We searched 16 crystals that contain titanium for a net spin moment per atom of 0.735 μB (within 0.040 μB). The net spin moment per atom of each candidate was computed in turn with r2SCAN in GPAW 26.7.0.

We start from the mean nearest-neighbour distance values of the candidates, which earlier calculations have already provided.

| candidate | structure | mean nearest-neighbour distance (Å) |
|---|---|---|
| Ba2TiRuO6 | P4/mmm | 2.16 |
| TiCuMo | half-Heusler | 2.59 |
| TiRu2BiO6 | R3 | 2.01 |
| TiCo4W | R-3m | 2.48 |
| TiF2 | fluorite | 2.23 |
| TiMn2Ga5 | I4/mmm | 2.62 |
| TiCl2 | fluorite | 2.71 |
| TiTaO4 | P-42_1m | 1.97 |
| Ti3VN4 | Pm-3m | 2.11 |
| TiAlO3 | R3c | 1.90 |
| Sr2TiRuO6 | I4/m | 2.10 |
| TiCu3O4 | P2/m | 1.87 |
| Ti2FeCoSb2 | R3m | 2.55 |
| Y3TiO6 | P-62m | 2.06 |
| Sc3TiO6 | P-62m | 1.97 |
| TiN | WC type | 2.15 |

We are guided by earlier results for crystals that contain titanium, in which a larger mean nearest-neighbour distance mostly came with a larger net spin moment per atom. The first candidate is Sc3TiO6, with a net spin moment per atom of 0.083 μB. Since the value is too low, the next candidate should have a larger mean nearest-neighbour distance. We chose Ti2FeCoSb2, with 2.55 Å, and found 0.166 μB. The result falls short of the target, which points to a larger mean nearest-neighbour distance. We therefore take TiMn2Ga5 (2.62 Å) and obtain 0.717 μB. That result lies within the tolerance, which makes this crystal the one sought. The search took three runs in total.